The question is at which thickness of a film with (001) faces the surface energy of TiC (rock salt) reaches 1.893 J/m², within 0.001 J/m². Calculations with PBEsol in the unnamed plane-wave code answer it. Runs are available only at 4.3, 8.6, 12.9 and 17.2 Å.

The first run, at 8.6 Å, gives 1.927 J/m².

The result is too high. To learn the direction, a second run is made at 17.2 Å. It gives 1.891 J/m².

The runs at 8.6 Å and 17.2 Å lie on either side of the target. The next setting, 12.9 Å, lies between them. The result is 1.893 J/m².

This is within the tolerance of the target, so the search stops.